**Biaxial strain in the (110) plane as a control on the band gap of In2Ge2O7 (Fd-3m)**

The aim here is to find the biaxial strain in the (110) plane at which In2Ge2O7 (Fd-3m) attains a band gap of 3.30 eV, to within 0.01 eV. The band gap is computed with GLLB-SC in GPAW. All calculations start from crystal structures that were first relaxed with r2SCAN. No settings other than -1, -0.5, 0, +0.5 and +1 % were considered in the runs.

We begin at 0 %, where the calculation yields 3.37 eV. Being above the target, this result calls for a second run to fix the direction. At +1 %, the value is 3.23 eV. The last two runs, joined by a straight line, point to roughly +0.50 %. At +0.5 %, the closest setting available, the value is 3.30 eV. With the result now inside the tolerance, the search ends. It required three runs in all.